# Which biaxial strain in the (0001) plane brings PtSn (NiAs type) to the wanted c-axis Drude plasma energy

The question was at which biaxial strain in the (0001) plane the c-axis Drude plasma energy of PtSn (NiAs type) reaches 5.813 eV, within 0.010 eV. I answered it with PBEsol calculations in the unnamed code. The setup allows runs at -3.6, -2.4, -1.2 and 0 %, but not at any other setting.

The run at 0 % came first, with 5.737 eV. After the first result came back too low at an end of the range, the search could only go one way. -2.4 % was next in line and returned 5.885 eV. A straight line through the last two runs reaches the target at about -1.2 %. The nearest setting available is -1.2 %, which gave 5.816 eV. The target is met at -1.2 %, with 5.816 eV, and the search took three runs.